This search finds the pressure that brings the lattice parameter a of NbN (rock salt) to 4.394 Å, with a tolerance of 0.003 Å. All runs were done with r2SCAN in the unnamed code. Only the settings 0, 4, 8 and 12 GPa can be used here, so any value in between has to be judged from these runs.

At 0 GPa, the result is 4.411 Å. At this point the result is too high. It is known that pressure usually shortens the lattice parameters. Following that, the next run uses 8 GPa, and the value there is 4.376 Å.

From a linear estimate through the last two points, the target should be reached at roughly 3.9 GPa. Running at the nearest setting, 4 GPa, gives 4.393 Å. That meets the target within the tolerance, which ends the search after three runs.

The runs described above are listed here in the order in which they were carried out.

```
pressure (GPa)  a (Å)
0               4.411
8               4.376
4               4.393
```